# Na4SnS4 (P-42_1c): finding the strain along [110] under uniaxial stress that gives a wanted uniaxial stress

The question is which strain along [110] under uniaxial stress gives Na4SnS4 (P-42_1c) a uniaxial stress of -0.737 GPa, within 0.070 GPa. It was answered by calculations with PET-OMAD-S in UPET 0.3.1. Calculations are available only at the following settings: -2, -1, +1 and +2 %.

At +1 %, the starting point, the result is 0.322 GPa. The value so far is too high. Since more stretching needs more tensile stress, the next setting to try is -2 %, which gives -0.702 GPa. This is within the tolerance of the target, so the search stops here after two runs.